The biaxial strain in the (001) plane at which BaSrTi2O6 (Fm-3m) reaches a target band gap

The aim is to find the biaxial strain in the (001) plane that gives BaSrTi2O6 (Fm-3m) a band gap of 3.721 eV, to within 0.007 eV. We run calculations with GLLB-SC in GPAW to find it. The relaxation of the structures was done beforehand, with r2SCAN. The runs are limited to 0, +0.5, +1 and +1.5 %.

At 0 %, the first run gives 3.803 eV. The search started at one end of the range, and the result was too high. That leaves only the settings on one side. I chose +0.5 % for the next run. The result was 3.774 eV. We draw a straight line through the last two results. It meets the target at about +1.41 %. So we run at +1.5 %, the closest available setting, and get 3.701 eV. The last two runs give a linear estimate of about +1.23 %. The nearest available setting is +1 %. It gives 3.736 eV. The search ends without a match. The target is 3.721 eV. The results for +1 % and +1.5 % lie on either side of it, but neither is close enough. The best is +1 %, which gave 3.736 eV. Linear interpolation puts the target at about +1.21 %.

The table below lists all runs in the order they were made.

| strain (%) | band gap (eV) |
|---|---|
| 0 | 3.803 |
| 0.5 | 3.774 |
| 1.5 | 3.701 |
| 1 | 3.736 |